## Matching a target net spin moment per atom within crystals that contain yttrium

This search covered 11 crystals that contain yttrium and sought a net spin moment per atom of 1.44 μB, within 0.09 μB. Each candidate was calculated individually with LDA using VASP. The volume per atom of each candidate, known from earlier calculations, is listed below.

```
candidate  structure  volume per atom (Å³)
Sm2YZn4Cd       R-3m                 20.42
YGa6Fe6         Immm                 13.08
DyY          WC type                 28.82
YNi2Pt3         Cmmm                 15.50
BaYFeCuO5       P4mm                 11.92
GdYO3           P3m1                 13.19
DyY        CsCl type                 29.21
YCrO3           R-3c                 10.41
Y2Ru2O7        Fd-3m                 11.34
RbYCuN2        P-4m2                 19.76
DyY             R-3m                 28.55
```

Earlier results for crystals that contain yttrium showed that those with a larger volume per atom mostly had a larger net spin moment per atom. This trend guided the choice of candidates.

For RbYCuN2, calculated first, the net spin moment per atom came out as 0.05 μB.

To raise the result, we selected DyY (CsCl type), whose volume per atom of 29.21 Å³ was larger, and obtained 2.44 μB.

Since the value exceeded the target, the next candidate was chosen with a smaller volume per atom. The calculation for Sm2YZn4Cd (20.42 Å³) yielded 1.50 μB.

This crystal was therefore identified as the one sought, and the search ended after three runs.